**How to tune the Poisson's ratio of CdSnBi2 (I-42d) through the share of Bi replaced by Sb**

For CdSnBi2 (I-42d), we want to find the share of Bi replaced by Sb at which the Poisson's ratio comes to 0.331, within 0.001. We answer this with calculations using PET-MAD-S 1.6 in UPET. Before we look for an answer, keep in mind that calculations can only be run at a fixed set of settings, namely 0, 25, 50 and 75 %.

The search starts at 25 %, where the result is 0.320. So far the value is too low. To learn which way to move, we need a second point, and we take it at 0 %. The result is 0.331. That result lies within the tolerance, and we can stop here. The search took two runs.